## The volume per atom of crystals that contain oxygen and the search for a target value

Which of 11 crystals that contain oxygen has a volume per atom of 17.1 Å³, within 0.3 Å³? The volume per atom is calculated with PBEsol in VASP, one candidate at a time. Known for all candidates is the mean atomic mass, listed here:

| candidate | structure | mean atomic mass (u) |
|---|---|---|
| MgCd2CoO4 | R3m | 46.5 |
| Zn2PbO4 | Cmmm | 57.4 |
| Li2SnTeO6 | R3 | 35.6 |
| Mg2ZnCuO4 | P4/mmm | 30.2 |
| TiCoO3 | R-3 | 31.0 |
| YHO2 | Pmn2_1 | 30.5 |
| InAuO | P4/mmm | 109.3 |
| MgSnO3 | Pca2_1 | 38.2 |
| RbClO4 | Cmcm | 30.8 |
| NbPb2BiO6 | Pmm2 | 81.2 |
| BaAlInO4 | R3m | 49.0 |

For crystals that contain oxygen, earlier results show that the volume per atom is mostly larger when the mean atomic mass is higher, so the next candidate is chosen with that in mind. Calculated first, Zn2PbO4 gives a volume per atom of 12.6 Å³. The value falls short, so the next candidate has a higher mean atomic mass: NbPb2BiO6 (81.2 u), giving 16.7 Å³. The result is too low. Next is InAuO, whose mean atomic mass is higher at 109.3 u, and it gives 17.1 Å³. This crystal is the one that was looked for, so the search ends here.